## The Young's modulus of crystals of space group I4/mmm and the search for a given value

Among 12 crystals of space group I4/mmm, I looked for one with a Young's modulus of 325.19 GPa, within 10.00 GPa, calculating the Young's modulus with MACE-MPA-0 in MACE for one candidate at a time. The following table gives the mean nearest-neighbour distance of the candidates, taken from earlier calculations.

```
candidate      mean nearest-neighbour distance (Å)
NaIn2                                        3.316
CaMn2Ga2                                     2.647
LaY3P4                                       2.859
Al2CoNi2                                     2.448
Zr3HfN4                                      2.276
VAl3                                         2.602
Cr4FeRu3N2                                   2.043
Hf4VC5                                       2.215
Sc3In2N5                                     2.252
Mn2CoNi12Pt                                  2.506
Lu5YAl2N2                                    2.517
Ba2SrCaTi4O12                                2.141
```

In earlier results for crystals of space group I4/mmm, the mean nearest-neighbour distances and Young's moduli mostly move in opposite directions, a larger mean nearest-neighbour distance going with a lower Young's modulus. I used this when choosing among the candidates.

The first calculation, for Al2CoNi2, gave 197.30 GPa. That is too low, so I took a crystal with a smaller mean nearest-neighbour distance next: Cr4FeRu3N2, with a mean nearest-neighbour distance of 2.043 Å. It gave 323.81 GPa. This is the crystal I was looking for, so the search ends here.